We sought the biaxial strain in the (001) plane at which the volume per atom of BN (zinc blende) reaches 6.037 Å³, within 0.020 Å³, using PBE calculations in VASP. Runs can be carried out only at -2, -1, 0, +1 and +2 %, with no intermediate settings.

A first calculation at 0 % gives a value of 5.957 Å³. So far the value is too low. It is known that stretching a crystal usually gives it more volume, and the search therefore continues with +2 %, for which we obtain 6.143 Å³. The linear estimate based on the last two runs is about +0.9 %, and the closest setting that can be used, +1 %, gives 6.050 Å³. This agrees with the target of 6.037 Å³ within the tolerance, and the search therefore ends here.